The Drude plasma energy of 8 crystals with the rutile structure is calculated one by one with r2SCAN (unnamed code) until one reaches 4.2 eV within 0.1 eV.

Volume per atom for each candidate, from earlier calculations:

| candidate | volume per atom (Å³) |
|---|---|
| TiH2 | 8.2 |
| Mo2N | 12.4 |
| RuO2 | 10.4 |
| RhO2 | 10.4 |
| OsO2 | 10.6 |
| IrO2 | 10.6 |
| Ti2N | 12.3 |
| Si2N | 22.9 |

For crystals with the rutile structure, earlier results give a trend: where the volume per atom is larger, the Drude plasma energy is mostly higher. The choice of candidates follows this.

The first candidate, IrO2, gives 3.9 eV. To bring the result up, Mo2N is calculated next, with a larger volume per atom of 12.4 Å³. It gives 4.2 eV. Result for Mo2N: 4.2 eV. Within tolerance. Search ends.